The task is to find, among 14 crystals of space group Amm2, a crystal with a Debye temperature of 606.5 K, to within 20.0 K, calculating one candidate at a time with SevenNet-l3i5 in SevenNet.

Here is the mean atomic mass for each candidate, known before we start:

| candidate | mean atomic mass (u) |
|---|---|
| K2NbSbO6 | 39 |
| Al4As3P | 45 |
| B4AsP3 | 26 |
| In4SbP3 | 84 |
| Ba2SrZr3O9 | 52 |
| KSn2BiO6 | 58 |
| Ni4Pt2Si3 | 79 |
| Ba2TiPbO6 | 63 |
| Ti3VMn4B4 | 38 |
| RuWO5 | 52 |
| V3Rh5 | 83 |
| In4As3P | 89 |
| Ga4SbP3 | 62 |
| Mg5ZnAl2 | 30 |

What guides the choice is a trend in earlier results for crystals of space group Amm2: where the mean atomic mass is higher, the Debye temperature is mostly lower.

First up is Ba2TiPbO6, which gives 386.7 K. We're below the target, so we pick Mg5ZnAl2, whose mean atomic mass of 30 u is lower. That gives 231.7 K. Contrary to the rule of thumb, Mg5ZnAl2 ends up further from the target. Clearly more than the mean atomic mass matters, but the search continues. Since that is too low, B4AsP3, with a lower mean atomic mass of 26 u, is next. Result: 613.8 K. That matches the target of 606.5 K, so this is the crystal the search was after.